Screening of crystals of three elements for a target net spin moment per atom

This section searches 14 crystals of three elements for a net spin moment per atom of 0.269 μB, within 0.060 μB. Calculations are done individually with SIESTA 5.4.2, using vdW-DF-cx. The calculations were performed on structures previously relaxed with PBEsol.

Values of density of states near the Fermi level for each candidate, from earlier calculations, are listed below.

| candidate | structure | DOS within 0.2 eV of the Fermi level (states/eV per atom) |
|---|---|---|
| Sr2CrO4 | I4/mmm | 0.371 |
| Nb4CrN5 | I4/mmm | 0.449 |
| SrTi3O6 | P4/mmm | 0.415 |
| MnAlFe2 | Heusler | 0.593 |
| Sr2RhO4 | I4/mmm | 0.604 |
| CrFeGe | P6_3/mmc | 0.819 |
| TaVSe5 | I4mm | 0.627 |
| FeCo2Pd | P4/mmm | 0.916 |
| Fe2NiPt2 | I4mm | 0.922 |
| Co3Cu3Sn2 | R-3m | 1.080 |
| CoNiPt | Imm2 | 0.954 |
| FeCo2Pt | P4/mmm | 1.045 |
| MnPtTe2 | Pmma | 0.681 |
| CoNiPt2 | Cmmm | 1.294 |

The selection uses a trend from earlier results for crystals of three elements: where the density of states near the Fermi level is higher, the net spin moment per atom is mostly larger.

First run: Fe2NiPt2, with a net spin moment per atom of 1.349 μB. The result exceeds the target. The next candidate has a lower density of states near the Fermi level: SrTi3O6 (0.415 states/eV per atom), which gives 0.187 μB. From a straight line through the two most recent results, the target lies at a density of states near the Fermi level of about 0.451 states/eV per atom. The next run is therefore Nb4CrN5 (density of states near the Fermi level 0.449 states/eV per atom), giving 0.268 μB. The result matches the target, which identifies this crystal as the one sought and ends the search.